This search covers 9 crystals of four elements. The target is an effective hole mass of 2.569 mₑ, with a tolerance of 0.080 mₑ, and I calculate the candidates singly with LDA in GPAW. The starting point was a set of structures relaxed earlier with PBEsol. Before choosing, I collected the minimum direct gap of each candidate from earlier calculations, as shown in the following table.

```
candidate    structure  minimum direct gap (eV)
AgCNO              R3m                    1.598
Cs2Ge2I3Br3         Cm                    0.507
ScAlGa2O6           Cm                    3.494
LiSiBS4            I-4                    3.299
SrLaGaO4          I4mm                    3.469
Mg2ZnCdO4         P4mm                    2.120
MgZn3Hg2S6          Cm                    0.777
ZrSi2GeO8        I-4m2                    1.263
Mg2Zn2Te3Se         Pm                    0.648
```

For crystals of four elements, the effective hole mass is mostly larger where the minimum direct gap is larger, according to earlier results. This guided my choice.

Starting with SrLaGaO4, I get 2.169 mₑ for the effective hole mass. Since the result is too low, I moved to ScAlGa2O6, whose minimum direct gap is larger at 3.494 eV. The result is 2.526 mₑ. This crystal meets the target of 2.569 mₑ, and I stopped the search here.